We seek the number of layers for which the calculated ionisation energy of MoTe2 (P6_3/mmc) equals 4.95 eV within 0.01 eV. All runs use LDA in Quantum ESPRESSO 7.5. All calculations used structures previously relaxed with rev-vdW-DF2. The admissible settings are 1, 2, 3 and 4 layers, and no values between them are computed.

A first calculation at 1 layer gives 5.09 eV. An extreme setting was used first, and the value it produced is above the target. Because no setting lies further out, the search proceeds inward to 3 layers, which gives 4.98 eV. The last step went in the right direction but not far enough. The next run is at 4 layers, further on, and gives 4.95 eV. This agrees with the target of 4.95 eV to within the tolerance, which ends the search after three runs.